The task was to find the pressure that brought the volume per atom of ScInSi2O7 (C2) to 11.90 Å³, within 0.04 Å³. Calculations were done with SevenNet-0 in SevenNet. Runs were possible only at 0, 3, 6 and 12 GPa.

At 0 GPa, the first result was 12.15 Å³.

Because pressure lowers the volume per atom, and the value so far was too high, we moved to 6 GPa. It gave 11.69 Å³.

A linear estimate from the last two runs put the target near 3.3 GPa, so we ran at 3 GPa, the closest setting available. It gave 11.91 Å³.

The value was within the tolerance, which ended the search.